Which of 9 crystals that contain cadmium has a shear modulus of 20.32 GPa, within 0.50 GPa? Shear modulus is calculated for one candidate at a time with PET-MAD-S 1.6 in UPET. Values of the volume per atom, known from earlier calculations, are:

| candidate | structure | volume per atom (Å³) |
|---|---|---|
| Zn2CdHg2S5 | Imm2 | 23.11 |
| Cd2As2O7 | C2/m | 13.73 |
| Cd7Te5SeS | Cm | 32.68 |
| Zn2Cd3HgS6 | P3m1 | 23.51 |
| ZnCd4S5 | Imm2 | 24.08 |
| ZnCd4Se5 | Imm2 | 27.50 |
| ZnCd4Te5 | Imm2 | 33.75 |
| Cd2PbSe2S | P-3m1 | 23.98 |
| ZnCdSe2 | Pmc2_1 | 25.64 |

Among crystals that contain cadmium, a larger volume per atom has mostly gone with a lower shear modulus in earlier results, and the search uses this.

1. Zn2Cd3HgS6 is calculated first. Result: 18.33 GPa.
2. This is too low, so a crystal with a smaller volume per atom is next: Zn2CdHg2S5, with 23.11 Å³. It gives 19.97 GPa.

This crystal is the one that was looked for.